The task was to set the biaxial strain in the (0001) plane so that ScZnInO4 (R3m) had a mean nearest-neighbour distance of 2.0544 Å, within 0.0007 Å. Calculations with rev-vdW-DF2 in CP2K 2026.2 answered it. The available settings were 0, +0.5, +1 and +1.5 %. No others could be used.

First we tried 0 %. That gave 2.0490 Å.

So far the result was too low. It is known that stretching a crystal usually moves its atoms apart. That pointed to +1 % as the next setting. The run gave 2.0563 Å.

One result at 0 % was on one side and one at +1 % on the other. We ran at +0.5 %, between them, and got 2.0528 Å.

No setting met the tolerance. The target of 2.0544 Å lay between the results of two neighbouring settings, +0.5 % and +1 %. Of the two, +0.5 % came closer, with 2.0528 Å. Joining the two results by a straight line gave about +0.73 % for the target.